# Looking through crystals of space group F-43m for the right effective hole mass

In this example we search 8 crystals of space group F-43m for one with an effective hole mass of 0.927 mₑ, within 0.030 mₑ. Each candidate's effective hole mass is calculated in turn with r2SCAN in VASP 6.6.1.

Earlier calculations give the band gap for every candidate, as shown here.

| candidate | band gap (eV) |
|---|---|
| TiMnIrGe | 0.50 |
| Hf5SiN8 | 1.48 |
| HfMnIrGe | 0.50 |
| ZrMnIrGe | 0.79 |
| TiMnAlPt | 0.47 |
| SiPb6O8 | 2.59 |
| MgZrAlIr | 1.15 |
| Sc4MnZnSe8 | 0.61 |

A helpful pattern from earlier results on crystals of space group F-43m is that a larger band gap usually comes with a larger effective hole mass. We follow it when choosing.

The first candidate is HfMnIrGe. Its effective hole mass comes out as 0.279 mₑ. That falls short of the target, so we choose a candidate with a larger band gap, namely Hf5SiN8 at 1.48 eV. The calculation gives 0.729 mₑ. The result is below the target, so the next candidate should have a larger band gap. We choose SiPb6O8, with 2.59 eV, and get 2.198 mₑ. Let us take stock after three runs. The results and the rule we followed both point to band gap between 1.48 eV and 2.59 eV for the crystal we are looking for. Unfortunately, no untried candidate lies in that window, and so we stop. For the record, Hf5SiN8 came closest, with 0.729 mₑ.